**Finding a target elastic constant C11 among crystals that contain indium**

The question here was which of the 12 crystals that contain indium reaches an elastic constant C11 of 324.15 GPa to within 9.00 GPa. I used PBEsol in the unnamed code and calculated the candidates one after the other.

From earlier calculations, I already knew the formation energy of each candidate. These values are listed here:

| candidate | structure | formation energy (eV/atom) |
|---|---|---|
| In7Sb2As4P | R3m | −0.1317 |
| Al3GaIn2N6 | P3m1 | −0.7380 |
| InAu2Sn | P-6m2 | −0.2297 |
| In2Ni3Sn | P-6m2 | −0.2639 |
| Ba2InSbO6 | P4/mmm | −2.1668 |
| InCu4Pd | F-43m | −0.0993 |
| InAu2PdSb | P3m1 | −0.1032 |
| YInN2 | P4/mmm | −0.7972 |
| Ti4AlInC2 | P-6m2 | −0.7634 |
| LiInTe2 | I-42d | −0.5794 |
| In5Sb3P2 | R3m | −0.0729 |
| Al3GaInAs5 | R3m | −0.3469 |

Among crystals that contain indium, a higher formation energy mostly goes with a lower elastic constant C11, according to earlier results. This helped me decide which candidate to try.

The search started with InAu2PdSb, whose elastic constant C11 turned out to be 112.97 GPa.

The value was too low. I therefore picked YInN2, with a lower formation energy of −0.7972 eV/atom, and got 320.82 GPa.

This crystal matches the target of 324.15 GPa within the tolerance, which ended my search.